The aim is to find the number of layers that brings the energy above the bulk of MoTeSe (R3m) to 0.696 J/m² within 0.005 J/m². We calculate this with PBE+D3(BJ) in GPAW. We compute this quantity only at 1, 2, 3 and 4 layers.

We start at 1 layer and obtain 0.599 J/m². The search starts at one end of the range, where the value turns out too low. The remaining settings all lie on one side, and the run with 3 layers returns 0.675 J/m². The last step goes the right way but not far enough, so we continue to 4 layers, which gives 0.694 J/m². This run satisfies the tolerance and completes the search.